You wanted to know at which biaxial strain in the (001) plane Ti8CN7 (Cmmm) has a density of 5.46 g/cm³, to within 0.01 g/cm³. I ran GFN1-xTB in tblite at several settings to find out. The setup allows runs at 0, +1, +2 and +3 %, but not at any other setting.

I started at 0 %, which gave 5.52 g/cm³. With the current value too high, and given that stretching a crystal usually lowers its density, the sensible next step was +2 %. It produced 5.40 g/cm³. From a linear estimate through the last two runs, the target should be at about +1.0 %. At +1 %, the nearest available setting, the result was 5.46 g/cm³. With 5.46 g/cm³ at +1 %, the target of 5.46 g/cm³ is reached, in three runs altogether.